**Looking through crystals of space group Pmn2_1 to match a required minimum direct gap**

The task was to find which of 9 crystals of space group Pmn2_1 had a minimum direct gap of 1.95 eV, within 0.07 eV. The minimum direct gap was calculated with PBEsol in CP2K for one candidate at a time. Before the search, the volume per atom of each candidate was collected from earlier calculations:

| candidate | volume per atom (Å³) |
|---|---|
| ZrSiO4 | 10.40 |
| Ba2CdHgO4 | 17.56 |
| Ba2CdHgS4 | 26.94 |
| NbVO5 | 13.15 |
| CdSO4 | 12.36 |
| Cd2SeS | 26.72 |
| Ba2CdHgTe4 | 36.92 |
| Ga2SeS | 24.07 |
| CdTeO4 | 14.92 |

Earlier results for crystals of space group Pmn2_1 showed that those with a larger volume per atom mostly had a smaller minimum direct gap, and this was used to guide the choice of candidates. For the first candidate, CdTeO4, the minimum direct gap was 0.97 eV. The value was too low. The next candidate therefore had a smaller volume per atom: ZrSiO4, with 10.40 Å³, which gave 2.46 eV. A linear estimate based on the last two results gave a volume per atom of about 11.95 Å³. The closest remaining candidate, CdSO4 at 12.36 Å³, gave 3.37 eV. For CdSO4, the result went the wrong way, against the rule of thumb. The volume per atom was therefore not the whole story, and the search continued. Since the result was above the target, I moved to a larger volume per atom and took NbVO5 (13.15 Å³). This gave 1.96 eV. Since this was close enough to 1.95 eV, this crystal was the one looked for and the search ended after four runs.